Target: an ionisation energy of 5.19 eV within 0.03 eV. Candidates: 10 sheets that contain bismuth. Calculations: r2SCAN+D3(BJ), GPAW, one at a time. The table lists the band gap of each candidate as obtained in earlier calculations.

<table>
<tr><th>candidate</th><th>form</th><th>band gap (eV)</th></tr>
<tr><td>Bi2Sb2Te5Se</td><td>single layer</td><td>0.9</td></tr>
<tr><td>BiSbTeSe2</td><td>single layer</td><td>1.1</td></tr>
<tr><td>Bi3SbTe6</td><td>single layer</td><td>1.1</td></tr>
<tr><td>Bi2S2O</td><td>single layer</td><td>1.1</td></tr>
<tr><td>Bi2S3</td><td>parallel, S over a deeper S</td><td>1.1</td></tr>
<tr><td>Bi2Te2S</td><td>turned 180°, Te over S</td><td>0.9</td></tr>
<tr><td>BiSbS2I2</td><td>2 layers</td><td>1.9</td></tr>
<tr><td>Bi2TeSe2</td><td>2 layers</td><td>1.1</td></tr>
<tr><td>In2Bi2Sb2Te9</td><td>2 layers</td><td>0.4</td></tr>
<tr><td>BiSb3Te2Se4</td><td>single layer</td><td>1.1</td></tr>
</table>

Among sheets that contain bismuth, a larger band gap has mostly gone with a higher ionisation energy in earlier results. The choice of candidate follows this trend. First, Bi2Te2S. Result: 5.39 eV. Too high. Next candidate, smaller in band gap: In2Bi2Sb2Te9 (0.4 eV), with 5.20 eV. The target is 5.19 eV, and this crystal meets it. Total: two runs.